Using MACE-MPA-0 in MACE, we seek the biaxial strain in the (0001) plane for which the density of LaNd (R-3m) comes to 6.645 g/cm³, allowing a tolerance of 0.020 g/cm³. Because the runs could be performed only at -1.5, -0.75, 0, +0.75 and +1.5 %, the search for the wanted value is restricted to these settings.

The first run, at +1.5 %, gives 6.329 g/cm³. The value so far was too low. Because stretching a crystal usually lowers its density, the next run used +0.75 %, which gave 6.409 g/cm³. Drawing a straight line through the last two results places the target near −1.46 %. The run at −1.5 %, the nearest possible setting, gives 6.652 g/cm³. The value is therefore acceptable, and the search concludes after three runs in total.

For reference, the runs discussed so far are gathered below in the sequence in which they were performed.

| strain (%) | density (g/cm³) |
|---|---|
| 1.5 | 6.329 |
| 0.75 | 6.409 |
| −1.5 | 6.652 |